We searched 8 crystals that contain sulfur for one with a maximum atomic spin moment of 0.24 μB, within 0.05 μB. Each candidate was calculated in turn with PBE in CP2K. The structures used here had been relaxed with PBE+D3(BJ).

For each candidate, the density of states near the Fermi level is known from earlier calculations, as shown in the following table.

```
candidate         DOS within 0.2 eV of the Fermi level (states/eV per atom)
VMoTe2S2 (P-6m2)                                                        0.6
ReMo2S6 (P3m1)                                                          0.4
VPtSe3S (P3m1)                                                          0.5
NbVS4 (P-6m2)                                                           0.9
NbCrS4 (Cm)                                                             0.4
VSnSe2S2 (P-3m1)                                                        0.3
TiWTe2S2 (P-6m2)                                                        0.6
TiTeS (P-6m2)                                                           0.7
```

We guided the choice by a trend seen in earlier results for crystals that contain sulfur. Those with a higher density of states near the Fermi level mostly show a smaller maximum atomic spin moment. The first calculation, for VSnSe2S2, gives 1.49 μB. The value is too high. The next candidate, TiTeS, has a higher density of states near the Fermi level of 0.7 states/eV per atom and gives 0.23 μB. The result lies within the tolerance. This crystal is the one sought for a target of 0.24 μB, found after two runs.